Which of the crystals of space group P3m1 has the wanted band gap

The question was which of 10 crystals of space group P3m1 reaches a band gap of 1.961 eV within 0.080 eV, and we answered it by calculating one candidate at a time with LDA in FLEUR MaX-R8.1. All structures were relaxed with PBE before these calculations.

The table gives the known mean atomic mass of every candidate.

| candidate | mean atomic mass (u) |
|---|---|
| ScBN2 | 20.9 |
| Ga2AsP | 61.3 |
| In2AsP | 83.9 |
| TiSiC2 | 25.0 |
| Al2AsP | 40.0 |
| HfNbN2 | 74.9 |
| Ag5Hg | 123.3 |
| Zn2SeS | 60.4 |
| LiAlO2 | 16.5 |
| Co2NiRh | 69.9 |

Among crystals of space group P3m1, a higher mean atomic mass has mostly gone with a smaller band gap in earlier results, and this guides which candidate to try. The search began with Zn2SeS, with a result of 1.142 eV. The result is under the target, so the next choice was ScBN2, with its lower mean atomic mass of 20.9 u. It gives 1.946 eV. This lies within the tolerance around the target of 1.961 eV, so this crystal is the one sought, found after two runs.